The density of InP (zinc blende) is to be brought to 4.566 g/cm³, within 0.005 g/cm³, by choosing the strain along [111] under uniaxial stress. Each run is a GFN1-xTB calculation in tblite. Calculations can only be run at the following settings: -2.4, -1.2, 0, +1.2 and +2.4 %.

A first calculation at 0 % yields 4.540 g/cm³. So far the result is too low, and stretching a crystal usually lowers its density. This points to −1.2 %, where we obtain 4.564 g/cm³. This is within the tolerance of the target, so the search ends here.